Finding the biaxial strain in the (0001) plane that gives In4Sb2AsP (R3m) the wanted volume per atom

For In4Sb2AsP (R3m), I searched for the biaxial strain in the (0001) plane that gives a volume per atom of 30.2 Å³, within 0.1 Å³. The runs used PBEsol in VASP 6.6.1. Any run would have to use one of -1, 0, +1 and +2 %.

The first run, at +2 %, gives 31.5 Å³.

The current value is too high. The relevant fact here is that stretching a crystal usually gives it more volume. Following it, the next setting is +1 %. That run gives 31.1 Å³.

A straight line through the last two runs reaches the target at about -1.3 %. The nearest available setting is -1 %, which gives 30.2 Å³.

This one is within the tolerance. The search is finished.